The question is which of 12 films with (11-20) faces reaches an ionisation energy of 6.16 eV, within 0.10 eV. I compute the candidates one by one with r2SCAN+D4 in VASP. I used structures that had been relaxed beforehand with r2SCAN. The table gives the band gap of each candidate, taken from earlier calculations.

```
candidate        crystal structure             film  band gap (eV)
MgCdS2(11-20)                  R3m            8.1 Å            2.9
SiC(11-20)                wurtzite  9.2 Å, H-capped            3.2
Cs2O(11-20)                   R-3m           10.3 Å            1.1
GaAs(11-20)               wurtzite           10.2 Å            1.6
MgTe(11-20)               wurtzite            9.2 Å            3.3
GaInP2(11-20)                 P3m1            8.0 Å            2.0
Ga2AsN(11-20)                 P3m1            7.1 Å            0.9
MgS2(11-20)                   R-3m            3.9 Å            2.1
SbAs(11-20)                    R3m            6.1 Å            0.5
SrZn2N2(11-20)               P-3m1            7.1 Å            0.6
Hg2TeS(11-20)                  R3m            8.8 Å            1.0
BaMgC2O6(11-20)               R-3m           10.1 Å            4.4
```

Among films with (11-20) faces, those with a larger band gap have mostly shown a higher ionisation energy in earlier results. I relied on this when selecting candidates.

Starting with Hg2TeS(11-20), I obtain an ionisation energy of 5.39 eV.

That is too low, so I take a crystal with a larger band gap next: GaAs(11-20), with 1.6 eV. It gives 5.35 eV.

The result for GaAs(11-20) moved away from the target, against the rule of thumb, so the band gap is not all that counts. I continue the search. Since the value is below the target, I choose MgS2(11-20), whose band gap is larger at 2.1 eV. Its result is 5.91 eV.

Too low, so next comes SiC(11-20) with a larger band gap of 3.2 eV, giving 5.26 eV.

Contrary to the rule of thumb, SiC(11-20) took the value further from the target. The band gap clearly does not decide everything, and I go on. Since the value is below the target, I choose BaMgC2O6(11-20), whose band gap is larger at 4.4 eV. Its result is 6.88 eV.

To bring the value down, I pick MgTe(11-20), with a smaller band gap (3.3 eV), and get 6.20 eV.

It matches the target of 6.16 eV, so the search ends with this crystal.